**Searching among crystals of space group P4/mmm for a given formation energy**

One of 13 crystals of space group P4/mmm is wanted whose formation energy is −2.743 eV/atom within 0.100 eV/atom. The formation energy comes from PBEsol runs in the unnamed code, one crystal per run. Previous calculations provide the mean nearest-neighbour distance for each candidate, shown in the table.

| candidate | mean nearest-neighbour distance (Å) |
|---|---|
| CaTi2SnO6 | 2.08 |
| Ti2TaNbRu4 | 2.68 |
| Mn2ZnPd | 2.60 |
| Zr3NbN4 | 2.23 |
| Ta2IrW | 2.76 |
| SrTiBi2O6 | 2.31 |
| MnW | 2.57 |
| Ca3MnO4 | 2.25 |
| In4NiAu | 2.69 |
| Ba2Ti3PbO9 | 2.13 |
| Sr2TiSnO6 | 2.13 |
| ZrHfSn2O6 | 2.23 |
| CrWO6 | 1.83 |

Earlier results for crystals of space group P4/mmm show that those with a larger mean nearest-neighbour distance mostly have a higher formation energy. This guides the choice of candidates. Starting with In4NiAu, the formation energy comes out at −0.198 eV/atom. Too high, so next comes a crystal with a smaller mean nearest-neighbour distance: CaTi2SnO6, at 2.08 Å. It gives −2.733 eV/atom. This crystal is the one sought, and the search ends here.